We calculate the band gap of 13 crystals of space group Amm2 one by one with LDA in GPAW until one lands within 0.10 eV of 3.33 eV. The crystal structures come from an earlier relaxation with PBEsol. The mean atomic mass is known beforehand for each candidate:

```
candidate    mean atomic mass (u)
PdPt5Ge3                    144.4
Zr2HfAl3Ni3                  68.7
Ti3Mn3InAs                   62.3
MgZnCd2O4                    47.3
KLaTi2O6                     37.0
CaCdS2O8                     28.7
CaZr2PbO6                    52.6
Li4PC2N3                     12.5
Al4SiSnO10                   25.9
Ga4AsN3                      49.5
VIn2PO8                      36.6
Ta2MoCN2                     83.0
Mn5FeGe2                     59.5
```

The choice draws on earlier results for crystals of space group Amm2: where the mean atomic mass is higher, the band gap is mostly smaller. The first calculation, for Ga4AsN3, returns a band gap of 0.00 eV. The result falls short of the target. We move to a lower mean atomic mass and take Al4SiSnO10 (25.9 u), which yields 3.66 eV. A straight line through the last two results puts the target at a mean atomic mass of about 28.0 u. The closest remaining candidate is CaCdS2O8, at 28.7 u, and it gives 3.40 eV. CaCdS2O8 returns 3.40 eV and meets the target, which closes the search after three runs.